### Which strain along [001] under uniaxial stress gives PbSe (rock salt) the density we want

Take PbSe (rock salt). Which strain along [001] under uniaxial stress gives it a density of 8.19 g/cm³, to within 0.01 g/cm³? We'll find out by running PBEsol in VASP 6.6.1. The choices are 0, +1.2, +2.4 and +3.6 %. Those are the only settings we can run.

Start with 0 %. It comes out at 8.36 g/cm³. So far the value is too high. We know that stretching a crystal usually lowers its density. So the next setting is +2.4 %. It gives 8.19 g/cm³. That is inside the tolerance. We end the search after two runs.